Minimum direct gap of Si3GeO8 (Cmmm) as a function of biaxial strain in the (001) plane

A target minimum direct gap of 6.33 eV, with a tolerance of 0.01 eV, is set for Si3GeO8 (Cmmm). The required biaxial strain in the (001) plane is located by calculations with GLLB-SC in GPAW. All structures had previously been relaxed using PBEsol. No settings other than -0.5, 0, +0.5 and +1 % can be used for runs.

At −0.5 %, a value of 6.49 eV is obtained in the first run. 0 % was chosen next and gave 6.42 eV. It was selected because the first run, made at an extreme setting, gave a value that was too high, which leaves only the settings on one side. A linear estimate from the last two runs places the target at about +0.64 %. The run is made at +0.5 %, the nearest available setting, and gives 6.35 eV. The direction of the last step was correct, though not sufficient. At +1 %, further along, 6.28 eV is obtained. No setting gives a result within the tolerance. The target of 6.33 eV lies between the results for the neighbouring settings +0.5 % and +1 %, but neither is close enough. The closest is +0.5 %, with 6.35 eV. A straight line between the two results reaches 6.33 eV at about +0.64 %.